### Tuning the mean nearest-neighbour distance of Ti2PdPtSi2 (Pmn2_1) by strain along [001] under uniaxial stress

Target: a mean nearest-neighbour distance of 2.4495 Å (within 0.0020 Å) for Ti2PdPtSi2 (Pmn2_1). The strain along [001] under uniaxial stress is varied and each setting is calculated with r2SCAN in VASP 6.6.1. The entries for this crystal cover -2.4, -1.2, 0, +1.2 and +2.4 % and no other settings.

The first run, at 0 %, gives 2.4787 Å.

The last result is too high. As stretching a crystal usually moves its atoms apart, the next candidate is −2.4 %, whose run gives 2.4506 Å. The result meets the target of 2.4495 Å within the tolerance. The search is complete.